The task is to find the pressure at which the mean nearest-neighbour distance of InAg2Au (Heusler) reaches 2.82 Å, to within 0.01 Å. Calculations with PBE in VASP 6.6.1 are used to answer it. Calculations can only be run at the following settings: 0, 3, 6 and 12 GPa.

A first calculation at 0 GPa yields 2.91 Å. Because pressure usually brings the atoms closer together, a value that is too high points towards 6 GPa. That setting is run next and yields 2.86 Å. On a linear estimate the target lies at roughly 10.8 GPa, so the next run was at 12 GPa. It gives 2.82 Å. That lies within tolerance, and no further runs are needed.